**Exercise: adjusting the strain along [1-100] under uniaxial stress to set the uniaxial stress of Al2CS (R-3m)**

Using SIESTA 5.4.2 with PBE, we search for the strain along [1-100] under uniaxial stress at which the uniaxial stress of Al2CS (R-3m) equals 1.723 GPa within 0.300 GPa. Calculations are possible at -1, -0.5, +0.5 and +1 %, but not at any setting in between.

A first run at +1 % yields 3.146 GPa. At this stage the value is too high. We know that more stretching needs more tensile stress, so we move to −0.5 % and obtain −1.665 GPa. A linear estimate from the last two runs puts the target at about +0.56 %. The nearest setting we can use is +0.5 %, giving 1.607 GPa. That is within the tolerance, so the search finishes after three runs.